Here we search for the share of Pt replaced by Au that brings the Young's modulus of Pt (fcc) to 183 GPa within 3 GPa, using PBEsol in VASP 6.6.1. Only 0, 25, 50, 75 and 100 % can be chosen as settings for a run.

The starting run at 50 % comes out at 117 GPa.
That is too low, and from a single run we cannot tell which way to go. A second run at 0 % gives 184 GPa.
With this, we are within the tolerance of the target, and no further runs are needed.
By interpolation, the setting for exactly 183 GPa is about 0.7 %.